A target minimum direct gap among crystals of space group R3m

Among 12 crystals of space group R3m, we look for one with a minimum direct gap of 3.16 eV ± 0.10 eV. Candidates are calculated one by one with r2SCAN+rVV10 in the unnamed code.

For all candidates, the mean atomic mass is already available:

```
candidate,mean atomic mass (u)
AlInP2,50.94
Y2ScGaN4,43.56
CdZnS2,60.48
Cd2TeSe,107.85
WS2,82.65
Cd2Hg2SeS3,100.14
BiSbTe3,142.71
Si7GeC8,22.83
BiSbSe3,113.53
Mg3AlGaO6,24.15
Si4Sn,46.21
GeTe,100.11
```

The choice uses a trend from earlier results for crystals of space group R3m: where the mean atomic mass is higher, the minimum direct gap is mostly smaller.

First candidate: Cd2Hg2SeS3, with 0.28 eV. To raise the result, the next crystal has a lower mean atomic mass: Si7GeC8, 22.83 u, giving 3.16 eV. This is the crystal sought, and the search stops here after two runs.